**Finding the pressure that gives KTcO4 (I4_1/a) a chosen maximum zone-centre phonon frequency without LO shift**

Our target is a maximum zone-centre phonon frequency without LO shift of 936.7 cm⁻¹ for KTcO4 (I4_1/a), with a tolerance of 2.0 cm⁻¹. The setting we vary is the pressure, and each run uses PBE in the unnamed code. The workflow can run calculations only at 0, 3, 6, 9 and 12 GPa.

A first run at 0 GPa yields 915.0 cm⁻¹. The first run used the setting at one end of the available range, and its result was too low. That leaves only the settings on one side, so the workflow moves on to 3 GPa, which gives 927.0 cm⁻¹.

A straight line through the last two runs reaches the target at about 5.4 GPa. The nearest setting available is 6 GPa, which gives 936.7 cm⁻¹. With that, the target is reached within the tolerance and the workflow stops.

Here is the full list of runs, kept in the same order as they were made.

| pressure (GPa) | max. phonon at Γ, no LO shift (cm⁻¹) |
|---|---|
| 0 | 915.0 |
| 3 | 927.0 |
| 6 | 936.7 |